## Controlling the band gap of Tl3Br2Cl (P-6m2) with the biaxial strain in the (0001) plane: a worked exercise

Problem: at which biaxial strain in the (0001) plane does the band gap of Tl3Br2Cl (P-6m2) reach 2.081 eV, within 0.005 eV? We answer this with calculations using PBE in VASP 6.6.1. Only the settings -2.4, -1.2, 0, +1.2 and +2.4 % are available for the calculations.

A first calculation at 0 % yields 2.132 eV. That is too high. A single point does not show the trend. A run at +2.4 % gives 2.080 eV. This is within the tolerance. The search ends here. Interpolation between the calculated points gives about +2.35 % for exactly 2.081 eV.